Among 12 crystals that contain titanium, I wanted one with a mean nearest-neighbour distance of 2.1742 Å, to within 0.0200 Å. The mean nearest-neighbour distance was calculated with HSE06 in the unnamed plane-wave code for one candidate at a time.

The candidates, with their known mean atomic mass:

```
candidate	structure	mean atomic mass (u)
TiCu4Ag	F-43m	68
ZrTiN2	P4/mmm	42
Ti4CN3	I4/mmm	31
Ti2Mo2SiGe	P4mm	65
Ti3Cu2W	P4/mmm	76
HfTiN2	R-3m	64
Ti5C2N3	P-6m2	31
Ti6Si2Ge	P-62m	46
TiPt	P2_1/m	121
Ti2N2O	I4/mmm	28
TiMo7	P4/mmm	90
ZrTi2C3	Immm	37
```

In earlier results for crystals that contain titanium, the mean nearest-neighbour distance is mostly larger when the mean atomic mass is higher. This trend guides the choice.

First candidate: Ti2N2O, with 1.8764 Å. That is too low, so next is a crystal with a higher mean atomic mass: HfTiN2, with 64 u. It gives 2.1747 Å. That is close enough to 2.1742 Å, so the search ends with this crystal.